At which share of N replaced by As does the lattice parameter c of Ga3AlN4 (Pm) reach 5.47 Å, within 0.07 Å? Answered by PET-OMAD-S calculations in UPET 0.3.1. Choice of setting is restricted to 0, 25, 50, 75 and 100 %.

The first setting, 50 %, gives 6.22 Å. Above target, direction unknown. Second run at 75 %: 6.57 Å.

The last step moved away from the target, so 25 %, on the other side, is tried. It gives 5.99 Å. The last step helped but fell short, so 0 % is next, giving 5.48 Å. This is within tolerance, and the search ends after four runs.